Which thickness of a film with (110) faces gives GaP (zinc blende) an ionisation energy of 5.298 eV, within 0.003 eV? Calculations with PBEsol, carried out in the unnamed plane-wave code, settle this. No settings other than 5.8, 9.6, 13.5 and 17.3 Å can be run.

The first setting tried is 5.8 Å. It gives 5.398 eV. The opening run, at an outermost setting, returned a value above the target. All remaining candidates lie on one side of it. The search continues with 13.5 Å, which gives 5.305 eV. Since the last step fell short, the setting is pushed further to 17.3 Å. The result is 5.298 eV. The target of 5.298 eV is thus met within the tolerance. The search ends after three runs.

The following table summarizes every run in chronological order.

```
thickness (Å)  ionisation energy (eV)
5.8                             5.398
13.5                            5.305
17.3                            5.298
```